For W2SeS3 (P3m1), we look for the strain along [11-20] under uniaxial stress that brings the volume per atom to 17.84 Å³, allowing a deviation of 0.02 Å³, and we do so by running LDA calculations in the unnamed code. The only settings at which we can run the calculation are 0, +1, +2 and +3 %.

Starting at 0 %, we obtain 17.72 Å³. To correct a value that is too low, we use the fact that stretching a crystal usually gives it more volume. It points to +1 % as the next setting, for which we find 17.84 Å³. That falls within the tolerance, so no further runs are needed, and the search is complete after two runs.